# Determination of the strain along [100] under uniaxial stress that sets the volume per atom of TaNbP4 (Cm)

Target: a volume per atom of 15.680 Å³ for TaNbP4 (Cm), within 0.020 Å³. Parameter: strain along [100] under uniaxial stress. Method: AM05 in VASP 6.6.1. Runs are limited to 0, +1.2, +2.4 and +3.6 %.

The search starts at 0 %, with a result of 15.540 Å³.

So far the value is too low. It is known that stretching a crystal usually gives it more volume. The next setting is therefore +1.2 %, which gives 15.637 Å³.

Direction correct, step insufficient. The next run at +2.4 % gives 15.740 Å³.

The search ends without a match. Between the adjacent settings +1.2 % and +2.4 % the result crosses the target of 15.680 Å³, yet both results lie outside the tolerance. Best result: 15.637 Å³, at +1.2 %. Estimated setting for 15.680 Å³ by linear interpolation: about +1.7 %.